Sought is the biaxial strain in the (0001) plane that brings the maximum zone-centre phonon frequency without LO shift of BaAlGe (P-6m2) to 321.2 cm⁻¹, to within 2.0 cm⁻¹, as calculated with PBEsol in SIESTA 5.4.2. Only the following settings are available: 0, +0.75, +1.5 and +2.25 %.

Run one is made at 0 % and gives 342.0 cm⁻¹. At the outermost setting the value was already too high. The remaining settings therefore all lie on one side, and +0.75 % comes next, giving 334.1 cm⁻¹. The straight line through the last two points meets the target near +1.97 %. Next, then, is +2.25 %, with 309.0 cm⁻¹. By a linear estimate from the last two runs, the target lies near +1.52 %. The closest setting available, +1.5 %, gives 322.4 cm⁻¹. This is within the tolerance, so the search ends here.